**Searching crystals that contain gallium for a chosen bulk modulus**

The task is to find a crystal with a bulk modulus of 88.4 GPa, within 4.0 GPa. There are 12 crystals that contain gallium to choose from. We calculate them one by one with PET-OMAD-S+D3(BJ) in UPET.

The table shows the volume per atom for each candidate. These values come from earlier calculations.

| candidate | volume per atom (Å³) |
|---|---|
| GaAlAs2 (P-4m2) | 22.136 |
| Zn6AlGa2BN8 (P1) | 12.929 |
| Ga2In3As5 (Imm2) | 25.113 |
| AlGaIn4N6 (Pm) | 13.697 |
| Ga2AsP (P-4m2) | 20.729 |
| Ga2In2SbAsP2 (Cm) | 24.594 |
| Sc2AlGaInN5 (Cm) | 10.378 |
| AlGaIn2As2P2 (Fmm2) | 23.321 |
| Ga4As3P (Amm2) | 21.360 |
| GaAlP2 (P-4m2) | 19.759 |
| Ga6As5P (P3m1) | 21.548 |
| GaAlSb2 (P-4m2) | 27.852 |

For crystals that contain gallium, earlier results link volume per atom and bulk modulus. Where the volume per atom is larger, the bulk modulus is mostly lower. This helps us pick candidates. First we calculate Ga6As5P. Its bulk modulus is 72.0 GPa. The result is too low. A crystal with a smaller volume per atom should help. We choose GaAlP2, at 19.759 Å³, and get 85.9 GPa. It is within the tolerance, so the search ends with this crystal.